For WC (WC type), we look for the pressure that gives a maximum zone-centre phonon frequency without LO shift of 627 cm⁻¹ within 1 cm⁻¹, using PBEsol calculations in the unnamed code. We restrict the calculations to the settings 0, 2.5, 5 and 7.5 GPa, since the setup admits no others.

We begin with a run at 0 GPa. It gives 622 cm⁻¹. The first run uses the outermost setting and returns a value that is too low, so every remaining candidate lies on one side of it. The next run uses 2.5 GPa and gives 627 cm⁻¹. The value falls within the tolerance. We stop the search.